Search over share of Cr replaced by Al for a wanted band gap of Cr2CdS4 (spinel)

Calculations with PBE in the unnamed plane-wave code determine the share of Cr replaced by Al that brings the band gap of Cr2CdS4 (spinel) to 2.5 eV within 0.1 eV. Of all settings, only 0, 25, 50, 75 and 100 % can be used for runs.

At 75 % the value is 1.4 eV. Too low, direction unknown from one run. Second run at 25 % gives 0.8 eV. Wrong way. Run at 100 % on the opposite side gives 2.5 eV. The search is complete after three runs, as this result lies within tolerance.

The runs described above, in order:

\begin{tabular}{lr}
\hline
share replaced (\%) & band gap (eV) \\
\hline
75 & 1.4 \\
25 & 0.8 \\
100 & 2.5 \\
\hline
\end{tabular}